### Tuning the density of Nb2Se5 (I4/mmm) by pressure

To pin down the pressure at which Nb2Se5 (I4/mmm) had a density of 3.62 g/cm³, within 0.02 g/cm³, a series of PBE runs was made in GPAW 26.7.0. Only a fixed set of settings was available for the simulations: 0, 1, 2, 3 and 4 GPa.

The first run, at 0 GPa, gave 3.44 g/cm³.

The value so far was too low. Since pressure raises the density, the next run used 2 GPa, which gave 3.61 g/cm³.

With that, the target of 3.62 g/cm³ was met, and the search stopped.